### HfO2 (P4_2/nmc): finding the pressure for a given lattice parameter c

Search for the pressure that brings the lattice parameter c of HfO2 (P4_2/nmc) to 5.1172 Å, within 0.0050 Å. The values are calculated with PBE in CP2K 2026.2. Runs can be made only at 0, 2, 4 and 8 GPa. Settings in between cannot be run.

A first calculation at 0 GPa yields 5.2220 Å. Because pressure usually shortens the lattice parameters and the current value is too high, the next setting to try is 2 GPa. This yields 5.1896 Å. Draw a straight line through the last two results. It meets the target at roughly 6.5 GPa. Next run: 8 GPa, giving 5.1147 Å. The tolerance is met. The search stops here.